One candidate at a time, the effective hole mass of 12 crystals that contain phosphorus is calculated with PBE+D3(BJ) in VASP until one comes to 1.0 mₑ, within 0.1 mₑ.

Earlier calculations give the minimum direct gap of each candidate:

```
candidate         minimum direct gap (eV)
P2S3 (P-1)                            1.9
NiPS3 (C2/m)                          0.7
Si2AsP (Cm)                           0.8
Al2B4P3N3 (Amm2)                      1.3
SrHgPBr (Pmm2)                        0.9
B6PN5 (P-6m2)                         0.5
Si3Ge3As2P4 (Cm)                      0.5
GaAsP2 (Cm)                           0.6
AlB7P8 (Imm2)                         0.8
SnPF (P3m1)                           0.9
AlPSe4 (I222)                         1.3
PI3 (R-3)                             2.0
```

Among crystals that contain phosphorus, a larger minimum direct gap mostly goes with a larger effective hole mass, according to earlier results. The search uses this. First calculated: Si2AsP, at 0.5 mₑ. This is too low, so the next candidate has a larger minimum direct gap: Al2B4P3N3, with 1.3 eV. It gives 0.6 mₑ. The value is below the target, so P2S3 comes next. Its minimum direct gap, 1.9 eV, is larger, and its result is 1.0 mₑ. This crystal meets the criterion, so no further candidates are checked.